**A target volume per atom for ZnTe (zinc blende) and the biaxial strain in the (001) plane that yields it**

The volume per atom of ZnTe (zinc blende) depends on the biaxial strain in the (001) plane. We look for the biaxial strain in the (001) plane that gives 29.773 Å³, within 0.030 Å³. For this we run SevenNet-0 calculations in SevenNet. Settings in between cannot be run. The allowed settings are -1, 0, +1 and +2 %.

At 0 %, the first run gives 29.566 Å³.

So far the result is too low. Since stretching a crystal usually gives it more volume, we move to +2 %. The result is 29.953 Å³.

A linear estimate from the last two runs points to about +1.1 %. We take the nearest setting, +1 %. The result is 29.767 Å³.

The tolerance is met. The search took three runs in total.